Which biaxial strain in the (010) plane gives Cu12SiGeSn2 (Fmm2) a mean nearest-neighbour distance of 2.583 Å? The tolerance is 0.002 Å. Runs with PBE in GPAW settle this. The permitted settings are -3, -2, -1 and 0 %. Runs at other settings are not possible.

Run one is at 0 %. It gives 2.594 Å. The value so far is too high. It is known that stretching a crystal usually moves its atoms apart. The next setting is chosen on the side this points to. That setting is -2 %. It gives 2.569 Å. The last two runs define a straight line. It meets the target at about -0.9 %. At -1 %, the nearest setting, the value is 2.583 Å. The tolerance is met. The search is complete after three runs.

The table below lists all runs in the order in which they were made.

\begin{tabular}{lr}
\hline
strain (\%) & mean nearest-neighbour distance (Å) \\
\hline
0 & 2.594 \\
-2 & 2.569 \\
-1 & 2.583 \\
\hline
\end{tabular}